Matching a target formation energy within a set of crystals of space group I-4m2

Which of 8 crystals of space group I-4m2 has a formation energy of -2.17 eV/atom, to within 0.09 eV/atom? To answer this, the formation energy is calculated candidate by candidate with PBEsol, using GPAW 26.7.0.

The following table lists the mean nearest-neighbour distance of each candidate, as known from earlier calculations.

| candidate | mean nearest-neighbour distance (Å) |
|---|---|
| SiGeO4 | 1.80 |
| Hg3Te2S | 2.70 |
| Mg3ZnCd4Te8 | 2.74 |
| MgCu2SeS2 | 2.29 |
| NbAlO4 | 1.93 |
| ZrHfC2O8 | 1.52 |
| Mg3Te2Se | 2.69 |
| GeSn3C2 | 2.29 |

The choice of candidate follows a trend seen in earlier results for crystals of space group I-4m2: where the mean nearest-neighbour distance is larger, the formation energy is mostly higher as well.

1. As the first candidate we take GeSn3C2. Its formation energy comes out at 0.70 eV/atom.
2. To bring the value down toward the target, a crystal with a smaller mean nearest-neighbour distance is chosen next: ZrHfC2O8, at 1.52 Å, which gives -2.39 eV/atom.
3. This is too low, so the next candidate should have a larger mean nearest-neighbour distance. We choose SiGeO4, whose mean nearest-neighbour distance is 1.80 Å, and obtain -2.15 eV/atom.

This crystal thus meets the target within the tolerance, which concludes the search after three runs.